# Reaching a target density in Fe2Co3Ni (Cm) by adjusting the biaxial strain in the (100) plane

Using SevenNet-0 in SevenNet, we look for the biaxial strain in the (100) plane that brings the density of Fe2Co3Ni (Cm) to 8.67 g/cm³, with a tolerance of 0.01 g/cm³. The available settings are limited to 0, +0.75, +1.5 and +2.25 %.

Starting at 0 %, the result is 8.81 g/cm³. Our current value is too high, and stretching a crystal usually lowers its density. The search therefore moves to +1.5 %, which gives 8.67 g/cm³. This is close enough to the target, and no further runs are needed.